# Looking through crystals that contain gallium for the right elastic constant C13

The question was which of 14 crystals that contain gallium has an elastic constant C13 of 105 GPa, within 3 GPa. I calculated the elastic constant C13 one candidate at a time with r2SCAN in the unnamed code. Here is the mean nearest-neighbour distance for each candidate, taken from earlier calculations:

| candidate | mean nearest-neighbour distance (Å) |
|---|---|
| Al2GaN3 (P3m1) | 1.901 |
| GaAgO2 (R-3m) | 2.020 |
| AlGaCu2O4 (P-3m1) | 1.878 |
| GaBP2 (R3m) | 2.076 |
| Ga2MoO6 (P4_2/mnm) | 1.922 |
| GaAlAs2 (P3m1) | 2.454 |
| GaIn5SbP5 (P3m1) | 2.537 |
| Y2Sc5GaN8 (P4/mmm) | 2.221 |
| ScGaO3 (R3c) | 1.957 |
| Sc5GaN6 (P-3m1) | 2.221 |
| AgGaS2 (P3m1) | 2.444 |
| GaBSb2 (P3m1) | 2.406 |
| GaInTe3 (R32) | 2.855 |
| Ga2InAs2N (P3m1) | 2.296 |

For crystals that contain gallium, previous results suggest that the mean nearest-neighbour distance and the elastic constant C13 mostly move in opposite directions. Candidates with a larger mean nearest-neighbour distance should therefore have a lower elastic constant C13, and I chose on that basis.

GaAlAs2 came first and gave 32 GPa. With the result too low, Ga2MoO6 came next because of its smaller mean nearest-neighbour distance (1.922 Å). It gave 152 GPa. Going by a straight line through the last two results, a mean nearest-neighbour distance of about 2.130 Å should hit the target. That made GaBP2, with 2.076 Å, the next choice, and it gave 48 GPa. A straight line through the last two results puts the target at a mean nearest-neighbour distance of about 1.992 Å. Of the candidates left, GaAgO2 comes nearest (2.020 Å), and it gave 80 GPa. Since the result was too low, I moved to a crystal with a smaller mean nearest-neighbour distance, ScGaO3 (1.957 Å), and got 117 GPa. The search has come to an end without a match. Going by the results so far and the rule that guided the search, the crystal we want should have a mean nearest-neighbour distance between 1.957 Å and 2.020 Å, but none of the untried candidates falls in that range. The closest I got was ScGaO3, at 117 GPa.